## Progress report: share of La replaced by Y and the lattice parameter a of La3AlO6 (Cmc2_1)

My target is a lattice parameter a of 9.1503 Å for La3AlO6 (Cmc2_1), with a tolerance of 0.0300 Å. I vary the share of La replaced by Y and calculate each setting with PBEsol in VASP 6.6.1. I have set up calculations at 0, 33.3, 66.7, 83.3 and 100 % only. Settings between these values are not possible.

My first calculation was at 0 %. The result is 9.2905 Å.

Since the first value, taken at one end of the available settings, was too high, the remaining candidates all lie on a single side. Next comes 66.7 %, and it gives 8.8115 Å.

Drawing a straight line through the last two results, I estimate the target at roughly 20 %. I ran the closest available setting, 33.3 %, and got 9.1620 Å.

That is close enough to the target of 9.1503 Å, and the search ends here.

The following table gathers the runs discussed above, listed in the sequence in which I performed them.

```
share replaced (%),a (Å)
0,9.2905
66.7,8.8115
33.3,9.1620
```